Control of the formation energy of Ga4As3P (P-43m) by the share of As replaced by Sb

For Ga4As3P (P-43m), we search for the share of As replaced by Sb that gives a formation energy of -0.353 eV/atom, within 0.010 eV/atom, using LAK as implemented in VASP 6.6.1. We compute this quantity only at 0, 33.3, 66.7 and 100 %.

The search begins at 100 %, which yields -0.302 eV/atom.

The search starts at one end of the range, where the value turns out too high. The remaining settings all lie on one side, and the run with 66.7 % returns -0.347 eV/atom. This run satisfies the tolerance and completes the search.